Si3Ge4Sn2C (R3m): vary pressure until the lattice parameter a is 3.795 Å (tolerance 0.007 Å). Calculated with GFN1-xTB using tblite. Runs are available only at 0, 2, 4 and 6 GPa.

Run 1, at 0 GPa: 3.943 Å. 2 GPa was chosen next because pressure usually shortens the lattice parameters and the value so far is too high. It gives 3.876 Å. A line through the last two results gives about 4.4 GPa. Nearest setting is 4 GPa, result 3.836 Å. Estimate by straight line: 6.0 GPa. Next run at 6 GPa: 3.797 Å. That meets the tolerance. No further runs needed.